Searching crystals that contain manganese for a wanted maximum atomic spin moment

Among 9 crystals that contain manganese, the task is to find one with a maximum atomic spin moment of 1.95 μB, within 0.09 μB. Candidates were run with PBEsol in CP2K 2026.2, one by one. The geometries used here come from an earlier relaxation with r2SCAN, not with the method that produced the tabulated values.

Previous calculations already provide the density of states near the Fermi level for all candidates. They are collected in the table.

<table>
<tr><th>candidate</th><th>structure</th><th>DOS within 0.2 eV of the Fermi level (states/eV per atom)</th></tr>
<tr><td>MnHO2</td><td>Cmcm</td><td>0.35</td></tr>
<tr><td>MnPtSb</td><td>P4_2/mmc</td><td>0.45</td></tr>
<tr><td>Mn2As</td><td>P4/nmm</td><td>0.94</td></tr>
<tr><td>MnPtSn</td><td>P4_2/mmc</td><td>0.45</td></tr>
<tr><td>MnPtAs</td><td>P4_2/mmc</td><td>0.42</td></tr>
<tr><td>Mn2SiGe</td><td>P2_1</td><td>0.58</td></tr>
<tr><td>MnFe2CoPt2</td><td>P4/mmm</td><td>0.52</td></tr>
<tr><td>MnPtBi</td><td>P4_2/mmc</td><td>0.48</td></tr>
<tr><td>MnFe</td><td>CsCl type</td><td>1.18</td></tr>
</table>

For crystals that contain manganese, previous calculations suggest a simple rule: where the density of states near the Fermi level is higher, the maximum atomic spin moment is mostly smaller. The next candidate is picked accordingly.

Starting with MnFe2CoPt2, the calculated maximum atomic spin moment is 4.15 μB. Since the value is too high, the next candidate should have a higher density of states near the Fermi level. That is MnFe, at 1.18 states/eV per atom, and it yields 1.89 μB. This crystal meets the target of 1.95 μB and is the one we wanted. The search took two runs.